## How the minimum direct gap of Cd2PbTe2Se (Imm2) depends on pressure: status of the search

The aim of this search is the pressure that brings the minimum direct gap of Cd2PbTe2Se (Imm2) to 1.17 eV within 0.01 eV. All runs use LDA in SIESTA. I have set up calculations at 0, 2, 4 and 6 GPa only. Settings between these values are not possible.

At 0 GPa I get 1.10 eV. First run: extreme setting, value too low. Remaining settings lie on one side. Run at 4 GPa gives 1.26 eV. A straight line through the last two runs reaches the target at about 1.7 GPa. The nearest available setting is 2 GPa, which gives 1.17 eV. That is close enough to the target of 1.17 eV, and the search ends here.